Task: find the biaxial strain in the (001) plane at which Mg4ZnO5 (I4/m) has an in-plane stress of -3.8 GPa (tolerance 0.7 GPa). Calculations are run with PBEsol in SIESTA. Only the settings -2, -1, +1 and +2 % are available for calculation.

The search begins at -2 %, which gives -7.8 GPa.

Because more stretching needs more tensile stress, and the value obtained so far is too low, the search was moved to +1 %. This run gave 3.1 GPa.

The last two runs, joined by a straight line, put the target near -0.9 %. At -1 %, the nearest available setting, -3.7 GPa is obtained.

The result lies within the tolerance of the target, so the search was ended after three runs.